This search looks for the biaxial strain in the (001) plane at which the minimum direct gap of Si3Ge3N8 (C2) comes to 2.939 eV, within 0.020 eV, using PBEsol in VASP. The search is limited to the settings -1.6, -0.8, 0, +0.8 and +1.6 %.

At -1.6 %, the first calculation yields 3.141 eV. The first run uses a setting at the end of the available range and gives a value that is too high. Only settings on one side remain, so the next run uses 0 %, which gives 3.029 eV.

The last two runs, joined by a straight line, point to roughly +1.29 %. At +1.6 %, the nearest available setting, the result is 2.807 eV. A straight line through the last two runs reaches the target at about +0.65 %. The nearest available setting is +0.8 %, which gives 2.934 eV. The target of 2.939 eV is met within the tolerance, so no further run is needed.